### Determination of the strain along [100] under uniaxial stress at which In4SbAs3 (Cm) attains a target volume per atom

Calculations with PET-OMAD-S+D3(BJ) in UPET 0.3.1 were used to establish the strain along [100] under uniaxial stress at which In4SbAs3 (Cm) attained a volume per atom of 28.80 Å³, with a tolerance of 0.02 Å³. The grid of settings comprised -1.6, -0.8, 0, +0.8 and +1.6 % only.

The initial setting was +0.8 %, giving 28.91 Å³. The run so far had given a value that was too high. The next setting, 0 %, was taken on the side indicated because stretching a crystal usually gives it more volume. It yielded 28.79 Å³.

With this result inside the tolerance, the search ended. The setting at which exactly 28.80 Å³ would be reached, interpolated between the runs, was about +0.067 %.